Selecting, from crystals that contain boron, a crystal of given minimum direct gap

Which of 13 crystals that contain boron has a minimum direct gap of 4.8 eV, within a tolerance of 0.1 eV? To answer this, the minimum direct gap of individual candidates is calculated in turn with LDA in Quantum ESPRESSO. Prior to these calculations, the crystal structures were relaxed with r2SCAN+rVV10.

For all candidates, the mean atomic mass is known in advance and is given below.

```
candidate	mean atomic mass (u)
Al3B4N7 (Cm)	15.87
GaBN2 (P-62m)	27.14
GaB2N3 (Fmm2)	22.23
BP (P6_3/mmc)	20.89
BN (P6_3/mmc)	12.41
B2O3 (R-3c)	13.92
AlBN2 (P3m1)	16.45
GaBN2 (Aem2)	27.14
BN (P-6m2)	12.41
InBN2 (P-62m)	38.41
InB2N3 (Fmm2)	29.74
ScB2N3 (Fmm2)	18.10
BS (R-3m)	21.44
```

For crystals that contain boron, previous results suggest that the mean atomic mass and the minimum direct gap tend to move in opposite directions: those with a higher mean atomic mass mostly have a smaller minimum direct gap. This serves as a guide in the present search.

As the first candidate, GaB2N3 is calculated, yielding a minimum direct gap of 3.5 eV.

This value is too low, so a crystal with a lower mean atomic mass is considered next: B2O3, whose mean atomic mass is 13.92 u. It gives 4.8 eV.

The result matches the target of 4.8 eV within the tolerance, so this crystal is identified as the one sought.